Finding the pressure at which In7Cu2Ag2Au (P2) reaches a target mean nearest-neighbour distance

We want a mean nearest-neighbour distance of 2.73 Å for In7Cu2Ag2Au (P2), within 0.01 Å. The setting to change is the pressure. All runs are PBEsol calculations in GPAW 26.7.0. Only a fixed set of settings can be used. These are 0, 2, 4 and 6 GPa.

The first setting is 0 GPa. It gives 2.77 Å. With the value too high, and knowing that pressure usually brings the atoms closer together, we choose 4 GPa. This run gives 2.73 Å. This is close enough to 2.73 Å. The search ends after two runs.